The question here is which of 12 films that contain aluminium has a band gap of 1.446 eV, within 0.060 eV. The band gap is calculated with LDA in Quantum ESPRESSO, one candidate at a time.

We begin from the mean nearest-neighbour distance of each candidate, known from earlier calculations and shown in the table below.

```
candidate,crystal structure,film,mean nearest-neighbour distance (Å)
AlAs(10-10),–,"14 Å, As at the surface",2.4120
GaAl3As4(11-20),R3m,10.0 Å,2.4214
YScAlN3(11-20),P3m1,4.7 Å,2.0371
AlCo2Pb2(10-10),P-3m1,10.4 Å,2.4547
Ti4AlSi3(001),–,"10 Å, Al at the surface",2.4620
AlB3As2P2(11-20),R3m,8.5 Å,1.9975
Al2O3(001),C2/m,5.4 Å,1.7389
Sc2AlN3(001),Cmcm,8.7 Å,2.0641
AlRu(110),CsCl type,12.5 Å,2.5480
ScAlN2(11-20),R3m,4.8 Å,1.8809
KYAl8(010),C2/m,6.4 Å,2.7351
Al2Ru(110),antifluorite,12.2 Å,2.4637
```

For films that contain aluminium, a larger mean nearest-neighbour distance mostly goes with a smaller band gap, as earlier results show. We use this to choose among the candidates. Starting with Al2Ru(110), we obtain 0.000 eV. This is too low, so we turn to a crystal with a smaller mean nearest-neighbour distance: AlB3As2P2(11-20), with 1.9975 Å. It gives 0.323 eV. That falls short, so a crystal with a smaller mean nearest-neighbour distance is next. For Al2O3(001), with a mean nearest-neighbour distance of 1.7389 Å, we find 3.171 eV. Following a straight line through the previous two results leads to a mean nearest-neighbour distance of about 1.8955 Å, so the next candidate is ScAlN2(11-20), at 1.8809 Å. It gives 1.434 eV. That settles the search: this crystal is the one that was looked for.